At which pressure does the lattice parameter a of SnTeSe (P6_3mc) come to 3.924 Å, within 0.002 Å? The question was answered with LDA calculations carried out in VASP. Runs are available at 0, 0.5, 1 and 1.5 GPa and at no other settings, which means the setting in question can only be one of these.

A first calculation at 0.5 GPa yields 3.938 Å. It is known that pressure usually shortens the lattice parameters. With the current value too high, this pointed the search toward 1 GPa, and the run there gave 3.923 Å. Since the value is within the tolerance, the search ends at this run, having used two runs in total. By interpolation between the runs, exactly 3.924 Å would fall at about 0.967 GPa.